Candidates: 8 crystals that contain phosphorus. Target density of states near the Fermi level 0.11 states/eV per atom ± 0.02 states/eV per atom. One calculation per candidate, rSCAN, GPAW 26.7.0. Structures relaxed beforehand with r2SCAN.

Known mean atomic mass for all candidates:

| candidate | mean atomic mass (u) |
|---|---|
| Ba2Cu2AsP (P-6m2) | 85 |
| KSnP (P6_3/mmc) | 63 |
| Al3AsP2 (P-3m1) | 36 |
| AlGa3Bi3P (Pmm2) | 112 |
| KCuP (P6_3/mmc) | 45 |
| GaP (rock salt) | 50 |
| MoP2 (P6/mmm) | 53 |
| In2BAsP2 (P3m1) | 63 |

For crystals that contain phosphorus, earlier results give a trend: where the mean atomic mass is higher, the density of states near the Fermi level is mostly lower. The choice of candidates follows this.

Start with KSnP: 0.55 states/eV per atom. Too high, so the search moves to a higher mean atomic mass. AlGa3Bi3P, with 112 u, gives 0.04 states/eV per atom. Below target, so lower mean atomic mass next: Ba2Cu2AsP, mean atomic mass 85 u, gives 0.11 states/eV per atom. That meets the target of 0.11 states/eV per atom, so this crystal is the one looked for. Stopped after three runs.